## Finding the strain along [110] under uniaxial stress at which FeNi3 (Cu3Au type) reaches a target mean nearest-neighbour distance

At which strain along [110] under uniaxial stress the mean nearest-neighbour distance of FeNi3 (Cu3Au type) comes to 2.481 Å, within 0.004 Å, is settled here by calculations with EAM in LAMMPS. Within this work, runs are possible at -3, -2, -1 and 0 % and at no other settings.

At 0 %, the first run yields 2.504 Å. It is known that stretching a crystal usually moves its atoms apart. With the present value too high, the next run therefore uses -1 %, which yields 2.479 Å. The tolerance is satisfied at this point, which concludes the search.